Using UPET with PET-MAD-S 1.6, we vary the biaxial strain in the (001) plane for Hf2S3O (P2_1) until its density comes to 6.91 g/cm³, within 0.02 g/cm³. Calculations can be done at -2.4, -1.2, 0, +1.2 and +2.4 % only, which sets the resolution of the answer.

Starting from +2.4 %, the calculation returns 6.72 g/cm³. So far the result is too low. It is known that stretching a crystal usually lowers its density. This points to 0 % as the next setting, which yields 6.92 g/cm³. This is within the tolerance, so the search stops here.